# Adjusting biaxial strain in the (100) plane to reach a target strain normal to the plane in NiPtGe2 (Pm)

For NiPtGe2 (Pm), the biaxial strain in the (100) plane is sought at which the strain normal to the plane equals 3.028 % to within 0.300 %. The calculations employ r2SCAN and were run in VASP. Calculations can be carried out only at the following settings: -2.4, -1.2, +1.2 and +2.4 %.

The initial run was made at +2.4 % and produced -2.557 %. It is established that a crystal that is stretched in a plane usually gets thinner across it. Given that the value so far is too low, the next setting to examine is -1.2 %, and its result is 1.373 %. On a straight-line estimate through the last two results, the target lies at about -2.7 %. The next run was therefore made at -2.4 %, the nearest possible setting, and gave 2.831 %. The result is within the tolerance, so no further runs are required.